We seek the biaxial strain in the (010) plane at which WSnO5 (Pm) has a density of 6.50 g/cm³ (tolerance 0.01 g/cm³). The density is calculated with r2SCAN, using VASP. We may carry out runs at 0, +0.75, +1.5 and +2.25 % and at no intermediate or additional settings.

At 0 % the result is 6.68 g/cm³. So far the result is too high, and stretching a crystal usually lowers its density. This points to +0.75 %, where we obtain 6.59 g/cm³.

A straight line through the last two runs reaches the target at about +1.50 %. The nearest available setting is +1.5 %, which gives 6.50 g/cm³. This is within the tolerance of the target, so the search ends here.